Which of 12 crystals that contain aluminium has a formation energy of −0.2444 eV/atom, within 0.0400 eV/atom? To find out, I calculated the formation energy of the candidates one at a time with PBEsol in VASP. The mean atomic mass is already known for every candidate and is listed below:

```
candidate        structure  mean atomic mass (u)
Al8Ni5Cu2Ru           Cmmm                 46.09
Be2AlCuS4            I-42m                 29.60
AlBPN           I2_12_12_1                 20.69
GaAlSb2                R3m                 85.06
Al3InS4                 Pm                 40.50
ScAlPd2            Heusler                 71.19
Mn4AlGaB4             Cmmm                 35.97
AlGaIn4As2P4          C222                 69.14
Al2BiSb                 Pm                 96.18
Ta3Nb3Al2              R32                109.44
AlIn6As2P5             R3m                 72.90
NaAlGe        half-Heusler                 40.87
```

In earlier results for crystals that contain aluminium, the mean atomic masses and formation energies mostly rise together, a higher mean atomic mass going with a higher formation energy. I used this when choosing among the candidates. I began with Be2AlCuS4, whose formation energy came out as −0.9449 eV/atom. Since this falls short of the target, I turned to a crystal with a higher mean atomic mass, namely GaAlSb2 (85.06 u), and obtained −0.1126 eV/atom. From a linear estimate through the last two results, a mean atomic mass of about 76.28 u would be needed. The nearest candidate left was AlIn6As2P5, at 72.90 u, giving −0.2253 eV/atom. This crystal is therefore the one sought, found after three runs.